Looking for the right minimum direct gap among crystals of space group R-3c

The task is to find, among 11 crystals of space group R-3c, a crystal whose minimum direct gap is 6.371 eV within 0.200 eV. We use LDA in CP2K and calculate one candidate after the other.

The table below lists the mean nearest-neighbour distance for each candidate, taken from earlier calculations.

```
candidate  mean nearest-neighbour distance (Å)
In2S3                                   2.5404
YAlO3                                   1.9354
ScBS3                                   1.9523
ScBO3                                   1.5201
GaBO3                                   1.4963
ScBSe3                                  2.0835
Al2S3                                   2.3519
Al2O3                                   1.8439
InBO3                                   1.5313
Y2O3                                    2.2023
NaBiO3                                  2.1358
```

Earlier results for crystals of space group R-3c show that those with a larger mean nearest-neighbour distance mostly have a smaller minimum direct gap. We use this to guide the choice.

Our first run is for Y2O3, which gives 4.580 eV. Too low. Next is Al2O3, whose mean nearest-neighbour distance is smaller, at 1.8439 Å. Its result is 6.386 eV. This is within the tolerance, so this crystal is the one we were looking for.